The task is to find, among 9 indium-doped crystals that contain sulfur, one whose maximum gap near the Fermi level equals 0.745 eV within 0.050 eV. Each candidate is calculated in turn with the unnamed code at the PBEsol level. The table below lists the candidates together with their change in volume per atom, as obtained in earlier calculations.

```
candidate,crystal structure,defect,change in volume (%)
Y2CdS4,spinel,"In-doped, cell of 28 atoms",0.3
BeAg2SnS4,I-4,"In-doped, cell of 32 atoms",-0.1
Cu2SiS3,Cc,"In-doped, cell of 36 atoms",2.3
AlAg2BS4,I-4,"In-doped, cell of 40 atoms",4.0
ZnCd3SeS3,Ima2,"In-doped, cell of 32 atoms",2.6
CuSbS2,Pnma,"In-doped, cell of 32 atoms",-0.2
MgPb5Se4S2,C2/m,"In-doped, cell of 48 atoms",-0.5
MgCu2SiS4,Pmn2_1,"In-doped, cell of 32 atoms",2.7
CdS,R3m,"In-doped, −0.75% biaxial strain in the (111) plane, cell of 32 atoms",0.8
```

Among indium-doped crystals that contain sulfur, those with a larger change in volume per atom have mostly been found to have a larger maximum gap near the Fermi level as well. The choice is guided accordingly.

A first calculation is made for In-doped AlAg2BS4, giving 1.780 eV. As the value lies above the target, In-doped Y2CdS4 is selected, having a smaller change in volume per atom of 0.3 %. It gives 0.719 eV. The crystal looked for is thus identified, its result matching the target of 0.745 eV.